### Adjusting the volume per atom of FeSbO3 (R3m) by varying the strain along [0001] under uniaxial stress

For FeSbO3 (R3m), the strain along [0001] under uniaxial stress is to be found at which the volume per atom comes to 13.527 Å³ ± 0.020 Å³. Each setting is calculated with PBE in VASP 6.6.1. Calculations are available only at the following settings: -1.5, -0.75, 0, +0.75 and +1.5 %.

Run 1 is made at 0 %. It gives 13.476 Å³. The present result is too low, and stretching a crystal usually gives it more volume. This points to +1.5 % as the next setting. There the value comes out at 13.639 Å³. A linear estimate from the last two points puts the target near +0.47 %, so the run is made at +0.75 %, the closest setting available, and gives 13.556 Å³. The target of 13.527 Å³ lies between the results for 0 % and +0.75 %, which are neighbouring settings, but neither result is within the tolerance. The closest is +0.75 %, with 13.556 Å³. A straight line between the two results reaches the target at about +0.48 %.

The table below lists all runs described above, in the order in which they were carried out.

```json
[
  {"strain (%)": 0, "volume per atom (Å³)": 13.476},
  {"strain (%)": 1.5, "volume per atom (Å³)": 13.639},
  {"strain (%)": 0.75, "volume per atom (Å³)": 13.556}
]
```